For 9 crystals that contain aluminium, the task is to find one whose effective electron mass equals 0.15 mₑ within 0.01 mₑ, by calculating the effective electron mass of single candidates in VASP with rev-vdW-DF2. All structures were relaxed beforehand with r2SCAN, and these geometries were kept for the present calculations.

Values of band gap from earlier calculations are given for all candidates in the following table.

```
candidate,structure,band gap (eV)
Al2CuAsSe2,I-4m2,0.7
Cs2AlGaS4,C2,3.1
AlIn3N4,Pm,0.4
Lu2ScAlO6,C2/m,3.9
AlIn3P4,Pm,1.0
AlGa3InN5,R3m,0.8
AlGa3InP5,R3m,1.0
CsAlS2,C2/c,3.3
Al2BP3,P3m1,1.1
```

The choice of candidates is guided by earlier results for crystals that contain aluminium, in which a larger band gap mostly goes with a larger effective electron mass.

A first calculation for CsAlS2 gave an effective electron mass of 0.32 mₑ. Since the value was above the target, Al2BP3 was tried next, with a smaller band gap of 1.1 eV. The result was 0.35 mₑ. The result for Al2BP3 moved away from the target, contrary to the rule of thumb, so the band gap is evidently not the only factor. The search continues. As the last result is too high, AlIn3N4, with a smaller band gap (0.4 eV), was calculated next and gave 0.07 mₑ. A linear estimate from the last two points places the target near a band gap of 0.6 eV. The closest remaining candidate is Al2CuAsSe2, at 0.7 eV, which yielded 0.14 mₑ. With this result inside the tolerance, the search among the crystals was concluded after four runs.